Target: a volume per atom of 27.8 Å³ ± 0.1 Å³ for In2AsP (P-4m2). Setting varied: biaxial strain in the (100) plane. Method: GFN1-xTB, run in tblite. Only the settings -2, -1, 0, +1 and +2 % are available for runs.

At 0 % the first run gives 27.2 Å³.

+1 % is chosen next, because the value is too low and stretching a crystal usually gives it more volume. It gives 27.5 Å³.

A straight line through the last two runs reaches the target at about +2.0 %. The nearest available setting is +2 %, which gives 27.8 Å³.

This matches the target of 27.8 Å³ within the tolerance, so the search ends after three runs.